At which biaxial strain in the (100) plane does the in-plane stress of Co5Ru (Amm2) reach 5.097 GPa, within 1.000 GPa? Calculations with SevenNet-l3i5 in SevenNet 0.13.0 are used to answer this. Calculations are available at -3, -1.5, +1.5 and +3 % and at no other settings.

At -3 %, the starting point, the result is -13.309 GPa. It is known that more stretching needs more tensile stress. Given a value that is too low, the search turns to +1.5 %, where the result is 5.516 GPa. This lies within the tolerance of the target, and the search ends after two runs.